Calculations with GFN1-xTB in tblite were used to find the biaxial strain in its plane at which MoSe2 (single layer) attains a mean nearest-neighbour distance of 2.5624 Å, within 0.0020 Å. Only the values -2, -1, 0, +1 and +2 % can be sampled in the calculations.

The first run, at 0 %, gave 2.5715 Å.

Because stretching a crystal usually moves its atoms apart, a value that is too high indicates on which side the next setting should lie. Accordingly, -1 % was tried, with a result of 2.5633 Å. This result is within the tolerance, so the search was concluded.